Goal: find the strain along [0001] under uniaxial stress that brings the band gap of LuYO3 (P6_3/mmc) to 3.032 eV, give or take 0.009 eV. Method: PBE, code: SIESTA. We did not relax the structures again here. They come from an earlier relaxation with PBEsol. Calculations can be done at -3.6, -2.4, -1.2 and 0 %, and at no other setting.

The first run, at -1.2 %, gives 3.161 eV.

Too high, but one point says nothing about the direction. A second run at -3.6 % gives 3.035 eV.

That is within the tolerance, so the search ends here.